I looked for a crystal among 9 crystals that contain titanium with a mean nearest-neighbour distance of 2.4854 Å, give or take 0.0200 Å. Each candidate was calculated in turn with rev-vdW-DF2 in CP2K 2026.2.

This table gives the mean atomic mass of each candidate, known before the search.

```
candidate           mean atomic mass (u)
TiAlGeN (P-6m2)                       40
TiNbCN (P4/mmm)                       42
TiNbN2 (Pmm2)                         42
HfTiNb2Si8 (P2)                       53
Hf2TiTe2Se4 (P3m1)                   108
Ti2GeC (P6_3/mmc)                     45
TiSnS4 (P2/m)                         49
ZrTiS4 (P-6m2)                        45
TiWSi4 (F222)                         57
```

For crystals that contain titanium, earlier results point to a pattern: a higher mean atomic mass usually comes with a larger mean nearest-neighbour distance. That is what I went by here.

For TiAlGeN, the first one I calculated, the mean nearest-neighbour distance is 2.3903 Å.

To bring the value up I chose HfTiNb2Si8, with a higher mean atomic mass (53 u). It gives 2.5745 Å.

Too high. I moved to TiNbCN, whose mean atomic mass is lower at 42 u, and got 2.1862 Å.

The linear estimate from the last two points gives a mean atomic mass of about 50 u. Of the remaining crystals, TiSnS4 comes closest at 49 u, with 2.4806 Å.

This crystal is the match, and the search is finished after four runs.